**Lattice parameter a of TaInO4 (P2/c) as a function of share of O replaced by P**

I ran r2SCAN in the unnamed code to find the share of O replaced by P at which TaInO4 (P2/c) reaches a lattice parameter a of 4.845 Å. The tolerance was 0.010 Å. At the moment the only settings I can compute are 0, 3.12, 6.25 and 12.5 %.

Starting at 6.25 %, I got 4.879 Å. The value is above the target. With a single run the direction is unclear, so I tried 0 %. That gives 4.842 Å. This hits the target: 0 % gives 4.842 Å. By interpolation between the runs, 4.845 Å falls at about 0.51 %.